### Target maximum zone-centre phonon frequency without LO shift: a search among crystals of space group C2/c

Which of these 8 crystals of space group C2/c has a maximum zone-centre phonon frequency without LO shift of 3131.41 cm⁻¹, to within 30.00 cm⁻¹? We find out by calculating candidates one after another with SevenNet-l3i5 in SevenNet. We already have the mean nearest-neighbour distance of every candidate from earlier calculations. The table sums it up.

| candidate | mean nearest-neighbour distance (Å) |
|---|---|
| Co5B2 | 2.016 |
| GaAuO3 | 2.011 |
| LuTiSi2O7 | 1.726 |
| Sr3Si2P4 | 2.520 |
| MgH2SeO5 | 1.488 |
| LuYSi2O7 | 1.749 |
| Sr3Si2As4 | 2.634 |
| Sr3Si2Sb4 | 2.795 |

Earlier results for crystals of space group C2/c show that a larger mean nearest-neighbour distance mostly goes with a lower maximum zone-centre phonon frequency without LO shift. We use that to guide the choice.

For the first candidate, Sr3Si2Sb4, the maximum zone-centre phonon frequency without LO shift is 402.16 cm⁻¹. The result is below target, so a smaller mean nearest-neighbour distance is called for. MgH2SeO5 has 1.488 Å and comes out at 3128.50 cm⁻¹. This is the crystal we were looking for, so the search stops after two runs.